To find which of 15 single layers reaches an electron affinity of 5.36 eV (within 0.10 eV), I ran PBE+D3(BJ) in the unnamed plane-wave code on one candidate after another. From earlier calculations I already had the band gap of each candidate:

| candidate | band gap (eV) |
|---|---|
| Sb2Te3 | 0.761 |
| GaSe | 2.048 |
| CdBr2 | 3.295 |
| CaCdI4 | 2.458 |
| CuCl2 | 0.241 |
| GeSn2Se6 | 0.478 |
| NbI2O | 0.820 |
| CaAsTe3 | 0.808 |
| AlCl3 | 5.527 |
| IrBr3 | 1.779 |
| AlHO2 | 4.270 |
| Li3AlGa2S6 | 2.749 |
| InTe | 1.615 |
| ScSbTe3 | 0.426 |
| ZnGa2S4 | 1.236 |

In earlier results for single layers, the ones with a larger band gap mostly had a smaller electron affinity, which is what I used here.

First I calculated CaCdI4 and got 4.06 eV. The value is too low, so Sb2Te3 is tried next for its smaller band gap of 0.761 eV. It gives 4.13 eV. That is too low. The next candidate has a smaller band gap. It is CuCl2, at 0.241 eV, and it gives 6.35 eV. A straight line through the last two results puts the target at a band gap of about 0.473 eV. Of the candidates left, GeSn2Se6 comes nearest with 0.478 eV, and it gives 5.34 eV. This crystal is the one I was searching for.